Finding the share of Ta replaced by Nb that gives Ta2O5 (Pbam) a chosen volume per atom

For Ta2O5 (Pbam), the volume per atom is to reach 17.366 Å³, within 0.009 Å³. The share of Ta replaced by Nb needed for this is found with PBEsol calculations in VASP 6.6.1. The calculations cover only the settings 0, 25, 50, 75 and 100 %.

At 50 %, the first run gives 17.316 Å³. This is below the target. A second run, at 0 %, is needed to find the direction. It gives 17.395 Å³.

By a linear estimate from the last two runs, the target lies at about 18 %. The next run is at 25 %, the closest setting. It gives 17.368 Å³. This is within the tolerance. The search ends here.